This entry searches 13 crystals that contain copper for a density of 10.56 g/cm³, within 0.30 g/cm³. Each candidate is calculated in turn with PET-OMat-S in UPET 0.3.1. Each candidate is listed below with its mean atomic mass, which is already known.

| candidate | mean atomic mass (u) |
|---|---|
| Cu2Hg2N (P4/mmm) | 108.46 |
| AlCuS2 (R3m) | 38.66 |
| Al12CuIr3 (Pmm2) | 60.25 |
| InNi2Cu (P-6m2) | 73.94 |
| Ni3Cu (P-6m2) | 59.91 |
| ScCu2PS2 (I4/mmm) | 44.52 |
| CrInFeCu (P4mm) | 71.55 |
| CuPbH3 (cubic perovskite) | 54.75 |
| AlFeCu3Pd3 (P-4m2) | 74.09 |
| CuAuCl2 (P3m1) | 82.85 |
| Co2NiCuPt2 (Pmn2_1) | 105.04 |
| NbNiCu2 (F-43m) | 69.67 |
| CuRh (CsCl type) | 83.23 |

Within crystals that contain copper, the density is mostly higher where the mean atomic mass is higher. Earlier results show this trend. It guides which candidate comes next. The first candidate is Co2NiCuPt2. Its density comes out at 13.65 g/cm³. The result is above the target. The next candidate should have a lower mean atomic mass. CuRh, at 83.23 u, gives 10.55 g/cm³. The search ends with this crystal, after two runs. Its result is within the tolerance.